For AgInTe2 (I-42d), the share of Te replaced by Se is sought at which the density equals 5.63 g/cm³ to within 0.01 g/cm³. The density is calculated with r2SCAN using VASP. No settings other than 0, 25, 50, 75 and 100 % could be computed in this series.

Starting at 50 %, the calculation yielded 5.75 g/cm³. As the value is too high and the direction is not yet known, a second point was calculated at 75 %. The result was 5.70 g/cm³. The result moved towards the target without reaching it. A run further on, at 100 %, gave 5.63 g/cm³. The result agrees with the target of 5.63 g/cm³ within the tolerance, so no further runs are needed. The search took three runs.

The table below records each of these runs in the sequence in which it was performed.

```json
[
  {"share replaced (%)": 50, "density (g/cm³)": 5.75},
  {"share replaced (%)": 75, "density (g/cm³)": 5.70},
  {"share replaced (%)": 100, "density (g/cm³)": 5.63}
]
```